## Which of the crystals that contain sulfur comes closest to the target elastic constant C33

Which of 9 crystals that contain sulfur has an elastic constant C33 of 78 GPa, within 2 GPa? To answer this, we calculated the elastic constant C33 of the candidates one at a time, with BEEF-vdW in VASP.

For each of the candidates, the volume per atom is available from previous calculations, as shown below.

```
candidate,volume per atom (Å³)
MgSnPbS3 (P3m1),23.823
CuInS2 (P-4m2),22.309
Mg2Al2Te2S3 (P-3m1),25.331
TlAgS2 (I-42d),27.305
BaSrCu2S2F2 (P4mm),18.732
LiGaS2 (I-42d),20.407
TlCuS2 (P-4m2),23.680
HfSiS4 (I4_1/amd),21.121
InAgS2 (I-42d),25.906
```

Within crystals that contain sulfur, earlier results show the volume per atom and the elastic constant C33 moving in opposite directions for the most part, with a larger volume per atom mostly meaning a lower elastic constant C33, and this informed the order of the search.

The first candidate was TlCuS2, whose elastic constant C33 came out as 65 GPa. As that fell short of the target, CuInS2 followed, a crystal with a smaller volume per atom (22.309 Å³), and it gave 78 GPa. The search therefore stopped with this crystal as the one being looked for.